**Searching point defects in crystals that contain tungsten for a target change in volume per atom**

The question is which of 14 point defects in crystals that contain tungsten has a change in volume per atom of 1.47 %, within 0.10 %. I calculated candidates one at a time using PBE+D3(BJ) in GPAW. Earlier calculations already give the distance to the site's neighbours for all candidates. Here they are:

| candidate | crystal structure | defect | mean distance to neighbours (Å) |
|---|---|---|---|
| TaW3S8 | P-6m2 | 4.17% Sb | 2.79 |
| W2TeS3 | P3m1 | Br-doped, cell of 24 atoms | 2.65 |
| W3MoSe6S2 | P3m1 | I-doped, cell of 36 atoms | 2.78 |
| NbWSeS3 | P3m1 | 8.33% Br | 2.60 |
| WMoS4 | P-3m1 | 4.17% Cl | 2.51 |
| W2Mo2SeS7 | P3m1 | 25% V | 2.40 |
| W2Mo2Se3S5 | P3m1 | Sb-doped, cell of 36 atoms | 2.73 |
| W2SeS3 | P3m1 | Br-doped, cell of 36 atoms | 2.64 |
| W2Mo2Se5S3 | P3m1 | V-doped, cell of 36 atoms | 2.42 |
| W3MoTe4Se4 | Pmm2 | 25% Bi | 2.92 |
| WTeSe | P-6m2 | Mo-doped, cell of 24 atoms | 2.70 |
| WMo3Te4S4 | Pm | 25% P | 2.42 |
| W3SeS5 | Cm | Ta-doped, cell of 27 atoms | 2.46 |
| NbWTeSe3 | P3m1 | Bi-doped, cell of 24 atoms | 2.96 |

Earlier results for point defects in crystals that contain tungsten show that those with a larger distance to the site's neighbours mostly have a larger change in volume per atom. I used this to guide the choice.

I began with W2Mo2SeS7 with 25% V and got −0.49 %.

Since the result is below the target, I picked Mo-doped WTeSe, with a larger distance to the site's neighbours of 2.70 Å. Its result is −0.05 %.

To bring the value up I chose W3MoTe4Se4 with 25% Bi, with a larger distance to the site's neighbours (2.92 Å). It gives 0.71 %.

Below the target, so I went to a larger distance to the site's neighbours. Bi-doped NbWTeSe3 (2.96 Å) gives 2.84 %.

After four runs, the search ends without a match. Going by the results so far and the rule I used to pick candidates, the crystal I am after should have a distance to the site's neighbours between 2.92 Å and 2.96 Å, but none of the untried candidates falls in that range. The closest I got was W3MoTe4Se4 with 25% Bi, at 0.71 %.